Longitudinal speed of sound among crystals that contain titanium

The aim is to find, among 12 crystals that contain titanium, one with a longitudinal speed of sound of 8.795 km/s within 0.200 km/s. Candidates are calculated one after the other with PET-MAD-S 1.6 in UPET. Values of the mean nearest-neighbour distance for all candidates were available from earlier calculations and are collected below.

| candidate | mean nearest-neighbour distance (Å) |
|---|---|
| HfTiW2O8 (Pmmm) | 1.98 |
| Ti2VCN2 (I4/mmm) | 2.07 |
| TiNbSiC (R3m) | 2.28 |
| HfTiGe2 (Pmma) | 2.68 |
| TiPdSi2 (P2_1/m) | 2.43 |
| ZrHfTiN3 (P2/m) | 2.21 |
| TiTaCu6 (Pmm2) | 2.53 |
| ZrTiC2 (I4_1/amd) | 2.21 |
| Ti2VC3 (I4/mmm) | 2.11 |
| Ti3Ta3Al2C4 (P-3m1) | 2.26 |
| Ti2Ta2Si3Ge (Pm) | 2.56 |
| TiTaSi2 (R-3m) | 2.54 |

The choice is guided by earlier results for crystals that contain titanium, in which a larger mean nearest-neighbour distance mostly coincides with a lower longitudinal speed of sound.

The search begins with TiNbSiC. Its longitudinal speed of sound is 7.470 km/s. Below the target, the search moves to a smaller mean nearest-neighbour distance and takes Ti2VCN2 (2.07 Å). This gives 9.106 km/s. A linear estimate from the last two results places the target near a mean nearest-neighbour distance of 2.11 Å. The closest remaining candidate is Ti2VC3, at 2.11 Å, with 9.537 km/s. Contrary to the rule of thumb, Ti2VC3 lies further from the target. The mean nearest-neighbour distance alone does not decide the result, and the search goes on. Being above the target, this calls for a larger mean nearest-neighbour distance. ZrTiC2, at 2.21 Å, gives 8.667 km/s. This crystal meets the target of 8.795 km/s within the tolerance, and the search stops.